Which of 11 crystals of space group C2 has a Debye temperature of 288.85 K within 20.00 K? To answer this, the Debye temperature was calculated candidate by candidate using MACE-MPA-0 in MACE 0.3.16. The candidates and their mean nearest-neighbour distances, as obtained in earlier calculations, are as follows.

```
candidate	mean nearest-neighbour distance (Å)
Al3As2PO12	1.667
LaTa2AlO8	1.933
ScAlSi2O7	1.705
ScGaSi2O7	1.713
LuScSi2O7	1.735
Mg2ZnCdO4	2.125
In3AgAu	2.881
MgZnCd2Hg2Te6	2.799
Ga2Cu2TeS3	2.359
ScInSi2O7	1.729
Li2Al2SeS3	2.336
```

Earlier results for crystals of space group C2 show that those with a larger mean nearest-neighbour distance mostly have a lower Debye temperature. This trend guided the choice of candidates.

1. For Mg2ZnCdO4, the first candidate, the calculated Debye temperature is 518.77 K.
2. Since the value exceeds the target, In3AgAu was taken next because of its larger mean nearest-neighbour distance of 2.881 Å. The result is 103.44 K.
3. To raise the result, a candidate with a smaller mean nearest-neighbour distance was selected: Ga2Cu2TeS3, with 2.359 Å. It gives 279.36 K.

With this result within the tolerance, the search is complete. It required three runs.